Question: for which biaxial strain in the (11-20) plane is the band gap of B2SbAs (R3m) equal to 0.872 eV, within 0.020 eV? I settle it with calculations at the HSE06@PBE level in GPAW. All structures were first relaxed with PBEsol, and I used them as they were. Only the following settings can be computed: 0, +1.5, +3 and +4.5 %.

I start at 0 %, which gives 1.237 eV.

Starting from the extreme setting gave a value that is too high, so I move inward to +3 %. The result is 0.977 eV.

A straight line through the last two runs reaches the target at about +4.2 %. The nearest available setting is +4.5 %, which gives 0.874 eV.

I am now within the tolerance of the target and stop after three runs.